A band gap of 4.13 eV, within 0.03 eV, is targeted for HfSiO4 (I4_1/amd) by varying the thickness of a film with (110) faces. All runs were made in SIESTA 5.4.2 with LDA. The structures used were not relaxed with the present method but had been relaxed earlier with PBEsol. Calculations can be carried out at 4.6, 7, 9.3 and 11.6 Å only.

At 4.6 Å, a value of 3.89 eV is obtained. 7 Å was taken next, giving 4.15 eV. This follows because the first run, made at an extreme setting, was too low, so only settings on one side were left. This falls within the tolerance, so the search is complete after two runs.